This section finds the biaxial strain in the (100) plane that gives Co5RhW2 (Amm2) a density of 13.084 g/cm³. The tolerance is 0.030 g/cm³. PBEsol calculations in VASP 6.6.1 are used. The available settings are 0, +1, +2 and +3 %. No other settings can be run.

At 0 %, the first run gives 13.624 g/cm³.
The last result is too high, and stretching a crystal usually lowers its density. The next setting is +2 %. It yields 13.267 g/cm³.
Drawing a straight line through the last two results gives about +3.0 %. At +3 %, the nearest setting, the result is 13.100 g/cm³.
The target is met within the tolerance, and the search is complete.